### Solution: choosing the strain along [010] under uniaxial stress that gives ZrSe3 (P2_1/m) its wanted minimum direct gap

Using RPBE in SIESTA 5.4.2, runs at several settings of strain along [010] under uniaxial stress are made until the minimum direct gap of ZrSe3 (P2_1/m) lies within 0.020 eV of 0.796 eV. The crystal structures were relaxed beforehand with another method, r2SCAN+D3(BJ). Only the following settings are available: -1, 0, +1 and +2 %.

To begin, −1 % is tried, giving 0.594 eV. Result of the first run: too low, at an extreme setting. That leaves the settings on one side only. Next: +1 %, which gives 0.805 eV. With 0.805 eV at +1 %, the target of 0.796 eV is met after two runs.